The question addressed was at what biaxial strain in the (001) plane the effective electron mass of Ta3NbO10 (Amm2) would be 1.08 mₑ, with a tolerance of 0.02 mₑ. It was answered by a series of PBE calculations in CP2K 2026.2. The crystal structures had been relaxed beforehand with PBEsol. Runs were possible only at the following settings: -3.6, -2.4, -1.2 and 0 %.

At 0 %, the initial calculation yielded 0.88 mₑ. Because the opening run sat at an extreme of the range and its result fell short of the target, the search continued from the one side left open. Setting -2.4 % was tried next and yielded 1.09 mₑ. The value was within the tolerance, so the search concluded after two runs. Interpolation between the runs indicated that exactly 1.08 mₑ would be reached at about -2.29 %.